# Tuning the mean nearest-neighbour distance of ScIn3O6 (R3) by share of In replaced by Ga

Which share of In replaced by Ga gives ScIn3O6 (R3) a mean nearest-neighbour distance of 1.9903 Å within 0.0080 Å? Calculations with SevenNet-l3i5 in SevenNet 0.13.0 answer this. Calculations are available only at 0, 33.3, 66.7 and 100 %.

Starting from 100 % gives 1.9629 Å. Too low a value from the first run, made at the outermost setting, leaves one side to search. Running 33.3 % next yields 2.0694 Å. With the target bracketed by the runs at 33.3 % and 100 %, the run at 66.7 % gives 1.9879 Å. With the result this close to 1.9903 Å, within the tolerance, no further runs are needed. The search took three runs. Exactly 1.9903 Å would lie at about 65.7 %, interpolated between the runs.